## Finding a crystal with a given density among crystals that contain oxygen

This search asks which of 9 crystals that contain oxygen reaches a density of 4.5 g/cm³, within 0.2 g/cm³. We use PBE in Quantum ESPRESSO and calculate one candidate at a time. To guide the search, we can use the mean atomic mass of each candidate, which is already known and given in the table.

| candidate | mean atomic mass (u) |
|---|---|
| Mg2HfTiO6 (P4mm) | 37 |
| ZrSiO4 (P-6m2) | 31 |
| Fe3P2O10 (C2/m) | 26 |
| Li3SbAs2O6 (C2/m) | 32 |
| NbRu3O8 (Cmmm) | 44 |
| Zn2CdO3 (Cm) | 49 |
| AlSbO4 (P6_3mc) | 35 |
| TiPbSO2 (Amm2) | 64 |
| La4CuPdO8 (C2/m) | 61 |

A useful guide here comes from earlier results for crystals that contain oxygen. In these, a higher mean atomic mass is mostly found together with a higher density, and we chose candidates accordingly.

First we calculate La4CuPdO8, which gives 6.5 g/cm³.

The result is above the target. Following the rule of thumb, we turn to a lower mean atomic mass and try NbRu3O8 (44 u), which gives 6.6 g/cm³.

Against the rule of thumb, NbRu3O8 takes us further from the target. The mean atomic mass is clearly not the whole story, but the search goes on. Since we are above the target, we look for a lower mean atomic mass. For ZrSiO4 it is 31 u, and the result is 2.1 g/cm³.

The last two results define a straight line, which meets the target at a mean atomic mass of about 38 u. Of the remaining candidates, Mg2HfTiO6 with 37 u is nearest to this, and it gives 4.5 g/cm³.

This is the crystal we were looking for, so the search ends here after four runs.